Crystals of space group Cm that contain nitrogen: search for a set bulk modulus

This search looked for a crystal among 10 crystals of space group Cm that contain nitrogen whose bulk modulus came to 148.5 GPa within 2.0 GPa, calculating each candidate in turn with PET-OMAD-S in UPET 0.3.1.

The formation energy of each candidate was known from earlier calculations and is listed in the table below.

```
candidate	formation energy (eV/atom)
Y2Sc3AlN6	-1.755
ScAlGaIn3N6	-0.588
Ta5NbN3	-1.083
ScAl2InN4	-1.091
Y2AlGa3N6	-0.990
Y2Sc4InN7	-1.667
Al3Ga3SbN5	-0.555
GaB5As3N3	-0.097
AlIn5As2N4	-0.065
YSc2AlGaIn3N8	-0.800
```

Among crystals of space group Cm that contain nitrogen, a higher formation energy had mostly gone with a lower bulk modulus in earlier results, and the candidates were chosen accordingly.

Calculation began with Al3Ga3SbN5, whose bulk modulus came out at 127.4 GPa.

This was too low, so a crystal with a lower formation energy came next: YSc2AlGaIn3N8, with -0.800 eV/atom. It gave 183.8 GPa.

From the last two results, a straight line gave a formation energy of roughly -0.647 eV/atom for the target. ScAlGaIn3N6, with -0.588 eV/atom, was nearest among those left and gave 148.3 GPa.

This crystal was the one sought, and no further candidates were examined.